This entry searches 9 crystals that contain sodium for a mean nearest-neighbour distance of 2.9834 Å within 0.0400 Å. Each candidate is calculated in turn with PBEsol in GPAW 26.7.0. The mean atomic mass is already known for each candidate:

| candidate | structure | mean atomic mass (u) |
|---|---|---|
| NaSn | P4/mmm | 70.8 |
| NaAsF4 | Cmmm | 29.0 |
| NaInCu2O4 | Amm2 | 41.1 |
| Na2Li4HgPb | P4/mmm | 60.2 |
| Na7Pt4Sb | R3 | 88.6 |
| NaLiTe2 | P6_3/mmc | 71.3 |
| NaLuS2 | R-3m | 65.5 |
| NaAgB2C2 | P-3m1 | 29.4 |
| KNa2CoF6 | Fm-3m | 25.8 |

In earlier results for crystals that contain sodium, those whose mean atomic mass is higher mostly have a larger mean nearest-neighbour distance. The selection follows this rule, restricted to crystals that contain sodium.

1. A first calculation for NaAsF4 yields 2.0730 Å.
2. Too low: the search moves to a higher mean atomic mass, choosing NaLiTe2 (71.3 u). The result is 2.9820 Å.

With this result the crystal meets the target of 2.9834 Å, after two runs in all.